Which biaxial strain in the (001) plane gives Al2AsP (P-4m2) a mean nearest-neighbour distance of 2.405 Å, allowing 0.002 Å? The answer comes from calculations with LDA, run in CP2K 2026.2. Runs can only be done at 0, +1.5, +3 and +4.5 %. Nothing in between is available.

At +1.5 %, the first calculation yields 2.394 Å. We know that stretching a crystal usually moves its atoms apart. With the value so far too low, the next setting to try is +4.5 %. It gives 2.419 Å.

The linear estimate from the last two runs puts the target near +2.8 %. We run at +3 %, the closest setting, and obtain 2.406 Å. The target of 2.405 Å is met within the tolerance, and the search finishes after three runs.